Using SIESTA with PBE, the workflow calculates the formation energy of 9 crystals that contain cadmium one by one until it finds a value of -1.65 eV/atom, within 0.07 eV/atom. Earlier calculations already provide the volume per atom for every candidate, and these values are collected in the following table.

```
candidate           volume per atom (Å³)
CdHgS2 (P4/mmm)                   21.371
Cd4CuAuSn4 (C2)                   24.367
MgZn2CdO4 (P-42m)                 13.507
Cd3SbN (Pmmm)                     22.165
Li4Cd2SnPb (R-3m)                 19.519
Rb2Cd8As3P3 (P2/m)                27.073
CdPtCl6 (R-3)                     23.058
NaCdP (P6_3mc)                    25.639
BaCaCd2O4 (P4/mmm)                16.617
```

Among crystals that contain cadmium, earlier results show that those with a larger volume per atom mostly have a higher formation energy. This guides the choice of the next candidate.

For CdHgS2, the first crystal calculated, the formation energy is -0.37 eV/atom. With the last result too high, MgZn2CdO4 is chosen next for its smaller volume per atom of 13.507 Å³. Its calculation gives -1.62 eV/atom. This crystal is therefore the one the search was looking for, and the search ends after two runs.